## Searching crystals that contain zirconium for a chosen band gap

In this example we search among 13 crystals that contain zirconium. The goal is a band gap of 3.66 eV, within 0.20 eV. We run LAK calculations in VASP, one candidate after another. The crystal structures were relaxed before these calculations. This was done with another method, PBEsol. We already know the mean atomic mass of each candidate. They are shown in the table below.

```json
[
  {"candidate": "ZrTi2Pb3O9", "structure": "P4/mmm", "mean atomic mass (u)": 63.50},
  {"candidate": "ZrHf3Se8", "structure": "I-42m", "mean atomic mass (u)": 104.87},
  {"candidate": "ZrHfTiSiO8", "structure": "Imm2", "mean atomic mass (u)": 39.47},
  {"candidate": "ZrTi2MoS8", "structure": "C2/m", "mean atomic mass (u)": 44.95},
  {"candidate": "ZrHfSe4", "structure": "R-3m", "mean atomic mass (u)": 97.60},
  {"candidate": "Ba2ZrPbO6", "structure": "P4/mmm", "mean atomic mass (u)": 66.91},
  {"candidate": "ZrN", "structure": "P6_3/mmc", "mean atomic mass (u)": 52.62},
  {"candidate": "ZrHf3N4", "structure": "C2/m", "mean atomic mass (u)": 85.34},
  {"candidate": "Zr3Ta3Sn2", "structure": "Pmm2", "mean atomic mass (u)": 131.74},
  {"candidate": "CaZr2PbO6", "structure": "P4/mmm", "mean atomic mass (u)": 52.57},
  {"candidate": "BaSrZrHfO6", "structure": "Pmmm", "mean atomic mass (u)": 59.07},
  {"candidate": "SrSc2ZrO6", "structure": "R32", "mean atomic mass (u)": 36.48},
  {"candidate": "ZrHfTi2O8", "structure": "P-4m2", "mean atomic mass (u)": 41.12}
]
```

For crystals that contain zirconium, a higher mean atomic mass mostly goes with a smaller band gap. Earlier results show this. It helps us pick the next candidate. We start with ZrTi2Pb3O9. The calculation gives 2.19 eV. This falls short of the target. Next we look for a lower mean atomic mass. We take SrSc2ZrO6, whose mean atomic mass is 36.48 u. It yields 3.77 eV. This crystal is the one we wanted. The search ends after two runs.